Using PW91 in GPAW, we work through 9 crystals that contain tin, one at a time, in search of a band gap of 1.2 eV within 0.1 eV. Before these calculations, the crystal structures are relaxed with PBE.

Each candidate comes with a known mean atomic mass, collected in the table below.

| candidate | structure | mean atomic mass (u) |
|---|---|---|
| SrZrSnPbO6 | Pm | 60.1 |
| SiGe6Sn5 | P31m | 88.1 |
| Si5SnC6 | P3m1 | 27.6 |
| SiSnC2 | R3m | 42.7 |
| TiGe2SnO6 | Amm2 | 40.8 |
| K2Sn2SbP | P3m1 | 78.1 |
| SiGe3Sn2 | Cmc2_1 | 80.6 |
| Si4SnC5 | I-4m2 | 29.1 |
| NbSnPb2O6 | Fm-3m | 72.2 |

The choice follows a trend from earlier results for crystals that contain tin: where the mean atomic mass is higher, the band gap is mostly smaller.

The search starts at K2Sn2SbP, whose band gap is 0.2 eV. We continue with SiSnC2, whose mean atomic mass is lower at 42.7 u, because the last result is too low. This yields 1.0 eV. The last two results, joined by a straight line, point to a mean atomic mass of about 33.9 u. Among the candidates left, Si4SnC5 with 29.1 u is nearest, and its result is 1.2 eV. The result matches the target within the tolerance, which identifies this crystal as the one sought.